Among 17 crystals of space group P-3m1, one with a minimum direct gap of 4.0 eV within 0.1 eV is searched for. Each candidate is calculated in turn with PBE using GPAW. From previous calculations, the formation energy is available for each candidate. These values are given below.

| candidate | formation energy (eV/atom) |
|---|---|
| SrHfAl2O6 | −2.892 |
| Ca2PbF6 | −3.371 |
| GaIn2N3 | 0.264 |
| Ge2PbTe3 | −0.168 |
| RbAgI2 | −0.899 |
| MgZn2N2 | −0.149 |
| AlGaCu2O4 | −1.651 |
| RbAgBr2 | −1.058 |
| Ba2SrO3 | −2.524 |
| NaLiAg2Te2 | −0.534 |
| Rb2PtC2 | −0.120 |
| ScAl3O6 | −3.022 |
| LaYO3 | −3.426 |
| Zr2TiO6 | −3.151 |
| RbAgCl2 | −1.157 |
| Ba3Nb2PbO9 | −2.620 |
| Sr2CaO3 | −2.755 |

Earlier results for crystals of space group P-3m1 show that those with a higher formation energy mostly have a smaller minimum direct gap. This is used to guide the choice of candidates. Ba3Nb2PbO9 is calculated first, giving 2.3 eV. This is too low, so a crystal with a lower formation energy is taken next: LaYO3, with −3.426 eV/atom. It gives 4.0 eV. The crystal sought is thus identified after two runs.